**Band gap across crystals that contain oxygen: search for a target value**

Goal: among 13 crystals that contain oxygen, find one with a band gap of 2.22 eV within 0.20 eV. Each candidate is calculated in turn with r2SCAN+D3(BJ) using GPAW. Structures used here were relaxed beforehand with PBE.

Listed below: the known mean atomic mass of all candidates.

```
candidate  structure  mean atomic mass (u)
GaCuO2      P6_3/mmc                 41.32
BaPbO3          Imma                 78.51
ZnO        rock salt                 40.69
GeO2          P3_221                 34.88
BaO        rock salt                 76.66
ZnO         wurtzite                 40.69
NaCuO         P4/mmm                 34.18
ZnAl2O4       spinel                 26.19
AlIn3O6           R3                 46.74
Ga2O3           C2/m                 37.49
GaInP6O18         P1                 25.32
GaP3O9            Cc                 23.59
SiO2             R32                 20.03
```

The choice is guided by earlier results for crystals that contain oxygen: where the mean atomic mass is higher, the band gap is mostly smaller. Starting with ZnAl2O4 gives 4.51 eV. That is too high, so a crystal with a higher mean atomic mass is next: AlIn3O6, whose mean atomic mass is 46.74 u. It gives 2.16 eV. The search ends here, after two runs: this crystal meets the target, 2.22 eV.